# Hunting through crystals of the CsCl type for a target Debye temperature

I had 15 crystals of the CsCl type and wanted one with a Debye temperature of 593 K, give or take 20 K. Using LDA in SIESTA 5.4.2, I calculated the Debye temperature for one candidate after another. For every candidate, the mean atomic mass is already known:

| candidate | mean atomic mass (u) |
|---|---|
| AlCo | 43 |
| VMn | 53 |
| ZrRu | 96 |
| HfRu | 140 |
| AlPd | 67 |
| MnSi | 42 |
| AlRh | 65 |
| MgAu | 111 |
| LiMg | 16 |
| NiSn | 89 |
| InNi | 87 |
| TaFe | 118 |
| FeCo | 57 |
| TaW | 182 |
| YRh | 96 |

To pick the next candidate, I leaned on a pattern seen in earlier results for crystals of the CsCl type: where the mean atomic mass is higher, the Debye temperature is mostly lower.

1. I began with TaFe and got 310 K.
2. That is too low, so next comes a crystal with a lower mean atomic mass: MnSi, with 42 u. It gives 648 K.
3. A straight line through the last two results puts the target at a mean atomic mass of about 54 u. Of the remaining candidates, VMn comes nearest (53 u), and it gives 605 K.

With this, the search is over: this crystal is the one I was after.